Net spin moment per atom of FeCu5Se6 (P3m1) as a function of biaxial strain in the (0001) plane

Question: at which biaxial strain in the (0001) plane does the net spin moment per atom of FeCu5Se6 (P3m1) reach 0.00 μB, within 0.01 μB? Calculations with PBEsol in GPAW answer it. Runs can be made only at -3, 0, +1.5 and +3 %. Settings in between cannot be run.

The search begins at 0 %, with a result of 0.13 μB. A second run is needed to find the direction, since the value is too high. At +3 % it gives 0.23 μB. The last two runs define a straight line. It hits the target near -3.9 %. The run at -3 %, the nearest setting, gives 0.00 μB. This lies within the tolerance. The search ends.